Runs with PBEsol in Quantum ESPRESSO are used to determine the biaxial strain in the (001) plane at which MgScS2I (I-4m2) has a band gap of 1.998 eV, within 0.005 eV. Results can only be obtained for -1.5, -0.75, 0, +0.75 and +1.5 %.

Starting at -1.5 %, the result is 2.079 eV. A value above the target from the first run, taken at an end of the range, leaves only one direction open. Next in that direction is -0.75 %, with a result of 2.057 eV. The last two runs, joined by a straight line, reach the target at approximately +1.26 %. The next run is therefore at +1.5 %, which gives 1.988 eV. Between -0.75 % and +1.5 % the value must pass the target. At +0.75 %, in between, the result is 2.011 eV. The search ends without a match. Settings +0.75 % and +1.5 % are neighbours whose results bracket 1.998 eV, yet both fall outside the tolerance. Of the two, +1.5 % comes closest at 1.988 eV. Linear interpolation puts the target at roughly +1.17 %.